**Finding the pressure that gives FeAs (Pnma) the wanted volume per atom**

For FeAs (Pnma), I'm looking for the pressure that gives a volume per atom of 13.11 Å³ ± 0.07 Å³, using PBE in VASP. The settings we could run are 0, 5, 10 and 20 GPa. Nothing in between was computed.

Run 1 at 0 GPa comes out at 13.53 Å³. Pressure lowers the volume per atom. Given that the value is too high, 10 GPa is the sensible next setting, and it gives 12.74 Å³. Drawing a straight line through the last two results puts the target near 5.3 GPa. I ran the nearest setting, 5 GPa, and got 13.09 Å³. Close enough to the target of 13.11 Å³. Done after three runs.